## Selecting one of the crystals of 5 elements by its volume per atom

Target: a volume per atom of 11.050 Å³, within 0.700 Å³, among 11 crystals of 5 elements. Method: PET-OMat-S in UPET 0.3.1, one candidate per run.

As a guide, the mean atomic mass of each candidate, already known, is listed in the following table.

| candidate | mean atomic mass (u) |
|---|---|
| NaAg3Sb4Se7S (R3m) | 88.66 |
| MgZn3Si2Ge2N8 (P1) | 33.37 |
| NbVGa2Pb4O12 (I4/mmm) | 65.20 |
| ZrHf2Ti3C2N4 (Amm2) | 55.99 |
| Sn2Pb4Te4SeS (Cm) | 140.64 |
| Ta2PtWSi3Ge (Pm) | 112.21 |
| ZnCuAgSnSe4 (P1) | 83.92 |
| Zr2Si2GeSnN8 (Pm) | 38.72 |
| Zn4Hg2Te4SeS (C2) | 107.01 |
| MgZnCd2Co2O6 (Cm) | 44.03 |
| CoCu4IrWMo (Amm2) | 98.14 |

In earlier results for crystals of 5 elements, those with a higher mean atomic mass mostly also had a larger volume per atom. This trend is used to decide which candidate to try next. Starting with NbVGa2Pb4O12, the calculated volume per atom is 12.636 Å³. The value is too high. We move to a lower mean atomic mass and take ZrHf2Ti3C2N4 (55.99 u), which gives 11.090 Å³. This value satisfies the tolerance, and the search among the crystals stops with this one.